From 9 crystals of 5 elements, a crystal is to be identified whose longitudinal speed of sound is 5.026 km/s, within 0.100 km/s. The longitudinal speed of sound is obtained one candidate at a time from PBEsol calculations in VASP 6.6.1.

The table below lists the volume per atom of each candidate, as obtained in earlier calculations.

```
candidate      structure  volume per atom (Å³)
Al3Ga3Sb2As3P       P31m                  24.1
In2CdSnAsP3           Cm                  25.9
SnPbSb2Cl2O4        Amm2                  18.0
YTaSiGeO8          I-4m2                  11.4
Al3GaSbAs2P           Pm                  23.6
K2BaMgP2O8         P-3m1                  13.1
BaNaHfNbO6         F-43m                  13.3
ZnCd2HgSe3S           Pm                  26.0
Y2Sc2AlInN6         P2/m                  12.1
```

The choice is guided by earlier results for crystals of 5 elements: where the volume per atom is larger, the longitudinal speed of sound mostly takes a smaller value.

For BaNaHfNbO6, the first candidate, the calculation gives 6.985 km/s. To lower the result, the search moves to a larger volume per atom: Al3GaSbAs2P, with 23.6 Å³, gives 5.500 km/s. As the value exceeds the target, the next candidate should have a larger volume per atom. This is In2CdSnAsP3, at 25.9 Å³, which gives 4.513 km/s. The last two results suggest, by a linear estimate, a volume per atom of about 24.7 Å³. Al3Ga3Sb2As3P is closest among those left, at 24.1 Å³. It yields 5.072 km/s. This crystal therefore satisfies the condition, and the search ends after four runs.